Candidates: 8 crystals of space group Pm-3m that contain sulfur. Target linear thermal expansion coefficient at 300 K: 24 ×10⁻⁶/K, within 1 ×10⁻⁶/K. Method: PBEsol in VASP, one candidate at a time.

Known values of the bulk modulus, from earlier calculations, are as follows:

```
candidate,bulk modulus (GPa)
Pb4SeS3,57.9
Li8TeS3,37.0
YSc3S4,107.3
Sc4SN3,175.4
Mg4Se3S,68.3
La3YS4,92.8
CaMg3S4,72.8
Y3PbS4,87.6
```

For crystals of space group Pm-3m that contain sulfur, bulk modulus and linear thermal expansion coefficient at 300 K tend to move in opposite directions. Earlier results show a higher bulk modulus mostly paired with a smaller linear thermal expansion coefficient at 300 K. This steers the choice.

The first candidate is CaMg3S4. Its linear thermal expansion coefficient at 300 K comes out at 16 ×10⁻⁶/K. Too low. Pb4SeS3, with a lower bulk modulus of 57.9 GPa, comes next. It yields 23 ×10⁻⁶/K. This is the crystal that was looked for. The search took two runs.